Searching crystals of space group Imm2 that contain phosphorus for a chosen effective hole mass

We look for a crystal with an effective hole mass of 0.10 mₑ within 0.01 mₑ among 11 crystals of space group Imm2 that contain phosphorus. Each candidate gets its own PBEsol calculation in the unnamed code.

We start from the minimum direct gap of the candidates, which earlier calculations provide and the following table shows.

| candidate | minimum direct gap (eV) |
|---|---|
| Al5AsP4 | 1.30 |
| Al2GaAsP2 | 1.52 |
| Ga5SbAs2P2 | 0.43 |
| Ga5AsP4 | 1.44 |
| Al5As2P3 | 1.20 |
| Al3SbAsP | 1.12 |
| Al3As2P | 1.47 |
| Ga5AsP3N | 0.46 |
| Ga5As4P | 0.66 |
| Al5As4P | 1.30 |
| In5AsP4 | 0.33 |

Among crystals of space group Imm2 that contain phosphorus, a larger minimum direct gap mostly goes with a larger effective hole mass, according to earlier results. This guides our choice of candidates.

1. A first calculation for Al5AsP4 yields 0.44 mₑ.
2. Since the value is too high, we choose In5AsP4, with a smaller minimum direct gap of 0.33 eV, and obtain 0.08 mₑ.
3. A straight line through the last two results places the target at a minimum direct gap of about 0.38 eV. Among the remaining candidates, Ga5SbAs2P2 comes nearest, with 0.43 eV, and gives 0.10 mₑ.

With this the target 0.10 mₑ is reached, and this crystal is our answer. The search uses three runs.